Calculations with r2SCAN in the unnamed plane-wave code are used to find the pressure that brings the lattice parameter b of Al3CoNiCu (Cmcm) to 8.32 Å, within 0.01 Å. Calculations are available only at the following settings: 0, 3, 6 and 9 GPa.

Starting at 0 GPa, the value comes out as 8.45 Å. The result is too high, and because pressure usually shortens the lattice parameters, the next setting is 6 GPa. It yields 8.36 Å.

A linear estimate from the last two runs points to about 8.7 GPa. The closest setting available is 9 GPa, which gives 8.32 Å. The target of 8.32 Å is thus met within the tolerance, and the search stops here.